Which of 8 films with (110) faces that contain chlorine has a surface energy of 0.314 J/m², within 0.010 J/m²? We calculate the surface energy for one candidate at a time with MACE-MPA-0 in MACE 0.3.16.

The following table gives the mean nearest-neighbour distance of the candidates, taken from earlier calculations.

| candidate | crystal structure | film | mean nearest-neighbour distance (Å) |
|---|---|---|---|
| Li3ICl2(110) | I4/mmm | 13.7 Å | 2.5434 |
| Cs2PbCl6(110) | Fm-3m | 11.5 Å | 2.8339 |
| Cs4TlCl5(110) | I4 | 7.6 Å | 3.3180 |
| K6BrCl5(110) | P2/m | 3.9 Å | 2.9131 |
| CsKSnCl6(110) | F-43m | 14.9 Å | 2.7036 |
| ThCl4(110) | I4_1/amd | 14.9 Å | 2.7153 |
| NaCl(110) | rock salt | 4.0 Å | 2.6379 |
| Li2BrCl(110) | P4/mmm | 16.0 Å | 2.5759 |

Earlier results for films with (110) faces that contain chlorine show that those with a larger mean nearest-neighbour distance mostly have a higher surface energy. This guides the choice of the next candidate.

1. The search begins with Li2BrCl(110), which gives 0.118 J/m².
2. Since the value is below the target, the next choice is K6BrCl5(110), whose mean nearest-neighbour distance is larger at 2.9131 Å. The result is 0.324 J/m².

This crystal meets the target of 0.314 J/m², and the search stops here.